# Locating a target density of states near the Fermi level among crystals that contain tantalum

A density of states near the Fermi level of 0.305 states/eV per atom, within 0.020 states/eV per atom, is sought among 10 crystals that contain tantalum, calculating the candidates one by one with vdW-DF-cx in SIESTA 5.4.2. Before these calculations, the structures were relaxed with PBE. Already known for each candidate is the mean atomic mass, listed as follows.

```
candidate	structure	mean atomic mass (u)
TaNb3C4	Cmmm	63
ZrTa2C3	Immm	82
Zr3Ta3In4	Amm2	128
Ta3Mn3Sb2	Pmm2	119
Zr3Ta3Ga4	Amm2	110
TaC	rock salt	96
Sr2HfTaO6	P4/mmm	63
TaW4	Fmmm	183
TaW	Cmmm	182
TaNbB2	R-3m	74
```

For crystals that contain tantalum, earlier results show that a higher mean atomic mass mostly goes with a higher density of states near the Fermi level, and this guides the choice.

For TaW4, the first candidate, the density of states near the Fermi level comes out as 0.407 states/eV per atom.

Since the result is too high, TaW is taken next, with its lower mean atomic mass of 182 u. It gives 0.737 states/eV per atom.

For TaW, the result departs from the target despite the rule of thumb. The mean atomic mass is evidently not the only factor, and the search proceeds. Since the result is too high, TaC is taken next, with its lower mean atomic mass of 96 u. It gives 0.317 states/eV per atom.

The result meets the target of 0.305 states/eV per atom within the tolerance, so this is the crystal sought.